Using VASP 6.6.1 with PBEsol, we search for the strain along [001] under uniaxial stress at which NbAlCoRu (P4mm) reaches a density of 8.516 g/cm³, within 0.004 g/cm³. Calculations are available only at the following settings: -1, 0, +1 and +2 %.

Our starting point is 0 %, which gives 8.545 g/cm³. The value so far is too high. Since stretching a crystal usually lowers its density, the next setting should lie on the side this indicates, so we try +2 %. It gives 8.494 g/cm³. From a straight line through the two most recent results, the target lies at about +1.1 %. So the next run is at +1 %, the nearest available setting. It gives 8.517 g/cm³. The search therefore ends after three runs, since the result is within the tolerance.